We look for the pressure that gives Ta2Mo2O11 (R-3m) a density of 5.236 g/cm³, to within 0.050 g/cm³, using r2SCAN+D3(BJ)-ATM in the unnamed plane-wave code. We can run the calculations only at 0, 2, 4 and 8 GPa.

At 8 GPa the calculation returns 6.203 g/cm³.

The current value is too high. Because pressure raises the density, the search continues with 2 GPa and gets 5.494 g/cm³.

The linear estimate from the last two runs points to -0.2 GPa. We run at 0 GPa, the closest setting we have, and get 5.230 g/cm³.

This meets the target of 5.236 g/cm³, so no further runs are needed.